Target: a mean nearest-neighbour distance of 2.596 Å within 0.010 Å. Candidates: 12 crystals of space group R-3m. Calculations: EAM, LAMMPS, one at a time.

Candidates and their known mean atomic mass:

```
candidate  mean atomic mass (u)
FePd4                        96
AgPd                        107
AlCu                         45
FePt                        125
Al5Ni2                       36
Cu6Pt                        82
Fe2Ni3                       58
Ni3Ag2                       78
AgAu4                       179
TiTaW2Mo4                   123
Al2Cu3Ag3                    71
Au5Pt3                      196
```

Among crystals of space group R-3m, a higher mean atomic mass has mostly gone with a larger mean nearest-neighbour distance in earlier results. The choice of candidate follows this trend.

1. The first candidate is Fe2Ni3. Its mean nearest-neighbour distance: 2.440 Å.
2. Since the last result is too low, the next candidate has a higher mean atomic mass: TiTaW2Mo4, at 123 u, giving 2.751 Å.
3. The linear estimate for the mean atomic mass is about 91 u, and of the remaining candidates FePd4 comes nearest, with 96 u. It gives 2.673 Å.
4. Linear estimate from the last two results: mean atomic mass about 69 u. Closest remaining candidate: Al2Cu3Ag3, at 71 u. Result: 2.594 Å.

The result matches the target 2.596 Å, so this is the crystal looked for. The search stops after four runs.